The question was which of 14 crystals that contain aluminium had a band gap of 1.011 eV, within 0.200 eV. We calculated the band gap one candidate at a time, with PBEsol in VASP 6.6.1.

Here is the formation energy for each candidate, as known from earlier calculations.

| candidate | structure | formation energy (eV/atom) |
|---|---|---|
| Al3CoRh2 | P-3m1 | −0.916 |
| YSc3Al2N6 | Pm | −1.649 |
| RbAl3C5 | Amm2 | 0.757 |
| AlPO4 | P6_3mc | −2.719 |
| Al4AsP3 | Pm-3m | −0.320 |
| Al4AsP3 | I-42m | −0.537 |
| Al3Ga2SbAs4 | I-4m2 | −0.297 |
| Al4SnO8 | C2/m | −2.785 |
| Li3AlGa2S5O | Cm | −1.182 |
| Al3GaO6 | R3 | −2.847 |
| ZrAl2Ru | F-43m | −0.513 |
| Sc2AlCo | P4/mmm | −0.423 |
| Al4Sb2AsP | P-42m | −0.256 |
| AlInPt | half-Heusler | −0.602 |

We relied on a trend from earlier results for crystals that contain aluminium: a higher formation energy mostly came with a smaller band gap. First up was RbAl3C5. Its band gap was 0.000 eV. The value was too low. Next came Al4Sb2AsP, a crystal with a lower formation energy (−0.256 eV/atom), and it gave 0.567 eV. Joining the last two results with a straight line, we put the target at a formation energy of roughly −1.049 eV/atom. We took Al3CoRh2, the closest one left at −0.916 eV/atom, and got 0.000 eV. Al3CoRh2 broke the rule of thumb and moved away from the target, so more than formation energy was at play. The search went on. With the result below the target, we chose YSc3Al2N6, which had a lower formation energy at −1.649 eV/atom, and got 0.872 eV. So this was the crystal we had been looking for.